The question now is at which share of Ni replaced by Pt the shear modulus of Ni4W (I4/m) reaches 109.76 GPa, to within 0.80 GPa. I answer it with PBEsol calculations in the unnamed plane-wave code. Runs are possible at 25, 50, 75 and 100 %, and at no other settings.

At 50 % I obtain 114.27 GPa. Too high, then. I do not yet know which way to move, so I try 25 %, which gives 109.54 GPa. This is close enough to the target of 109.76 GPa, and the search ends after two runs. For exactly 109.76 GPa, interpolation between the runs gives about 26.2 %.